This search covers 13 crystals that contain indium. We seek a formation energy of -0.54 eV/atom within 0.02 eV/atom. Each candidate is calculated in turn with PBE+D3(BJ) in GPAW. The mean nearest-neighbour distance of the candidates, from earlier calculations, is listed below.

```
candidate,structure,mean nearest-neighbour distance (Å)
In4TeSeS2,P3m1,2.6423
In4TeSe2S,P3m1,2.6736
AlIn3Bi2Sb2,Fmm2,2.9256
Al2GaIn9Se12,P31m,2.6036
In3SbP2,P3m1,2.5905
InAgI2Br2,P2/m,2.8013
AlGa2InSe4,P3m1,2.5158
AlGaIn4Se3S3,Cm,2.5429
Ga4In4Se5S3,P3m1,2.5253
InSbTe2Se,Cm,2.8645
AlGa2InTe4,P3m1,2.6351
In6TeSe4S,Cm,2.6794
AlGa2InS4,P3m1,2.3908
```

For crystals that contain indium, mean nearest-neighbour distance and formation energy mostly rise together in earlier results. A larger mean nearest-neighbour distance therefore suggests a higher formation energy.

First, In6TeSe4S: the formation energy is -0.46 eV/atom.

Too high, so a crystal with a smaller mean nearest-neighbour distance is tried: AlGa2InTe4, at 2.6351 Å, which gives -0.29 eV/atom.

For AlGa2InTe4, the value went the wrong way. The mean nearest-neighbour distance alone does not decide the result. We continue. Since the value is too high, we try Ga4In4Se5S3. Its mean nearest-neighbour distance of 2.5253 Å is smaller. The result is -0.55 eV/atom.

It meets the target within the tolerance. The search ends after three runs.